The target is a band gap of 1.017 eV for Tl4O3 (single layer), within 0.010 eV. We calculate with LDA in VASP to locate the biaxial strain in its plane that gives it. The crystal structures stem from an earlier PBEsol relaxation. Runs are available at -2, -1, 0, +1 and +2 % and at no other setting.

At 0 %, the first calculation yields 0.940 eV. The result is too low. One point does not fix the direction, so we test +2 %, which yields 1.042 eV. With the target between the values at 0 % and +2 %, we try +1 %, between the two, and get 0.986 eV. Between +1 % and +2 %, two adjacent settings, the result passes through 1.017 eV. Neither setting comes within the tolerance, and the search ends here. +2 % lies closest with 1.042 eV. A straight line through both results meets the target at about +1.6 %.